Among 9 crystals of three elements, one is sought whose formation energy equals 0.3304 eV/atom within 0.0600 eV/atom. Each candidate is calculated in turn with MACE-MPA-0 in MACE. For each candidate, the mean nearest-neighbour distance has already been calculated. These values are given in the table that follows.

| candidate | structure | mean nearest-neighbour distance (Å) |
|---|---|---|
| EuZn2As2 | P-3m1 | 2.659 |
| CuSnO3 | Pca2_1 | 2.035 |
| FeNi6Pt | P4/mmm | 2.512 |
| Ta2GaAg5 | P-4m2 | 2.804 |
| Al4InSb5 | R3m | 2.698 |
| HfSnO4 | Pmma | 1.984 |
| CoCuSn | P6_3/mmc | 2.558 |
| GaIn2Sb3 | P3m1 | 2.776 |
| In2Fe3Mo3 | R-3m | 2.631 |

For crystals of three elements, earlier results show a general trend: where the mean nearest-neighbour distance is larger, the formation energy is mostly higher. This trend guides the choice.

The search begins with HfSnO4, and the calculation gives −2.5929 eV/atom.

The value falls short of the target. The next choice is Ta2GaAg5, which has a larger mean nearest-neighbour distance of 2.804 Å, and the calculation gives 0.3641 eV/atom.

This is close enough to the target of 0.3304 eV/atom, and the search among the crystals ends here.